I looked for one of 8 single layers with an effective electron mass of 0.37 mₑ within 0.01 mₑ, calculating the candidates one by one with AM05 in SIESTA.

Here are the minimum direct gaps of the candidates, as known from previous calculations:

| candidate | minimum direct gap (eV) |
|---|---|
| ZnCd3F8 | 4.04 |
| NbSI2 | 0.49 |
| ZnCd3Br8 | 3.65 |
| LiSbBr4 | 2.22 |
| AgSbBr4 | 1.32 |
| CuSbBr4 | 0.53 |
| ZnCd3Cl8 | 4.30 |
| NaSbBr4 | 2.18 |

For single layers, previous results suggest that where the minimum direct gap is larger, the effective electron mass is mostly larger too. I let that guide the search.

NaSbBr4 was calculated first and gave an effective electron mass of 0.52 mₑ. That is too high, so the next candidate had a smaller minimum direct gap: NbSI2, at 0.49 eV. It gave 0.32 mₑ. Fitting a straight line to the last two results gives a minimum direct gap of 0.91 eV or so for the target. Among the rest, CuSbBr4 is closest at 0.53 eV, and its value came to 0.37 mₑ. So this is the crystal in question, and the search ended after three runs.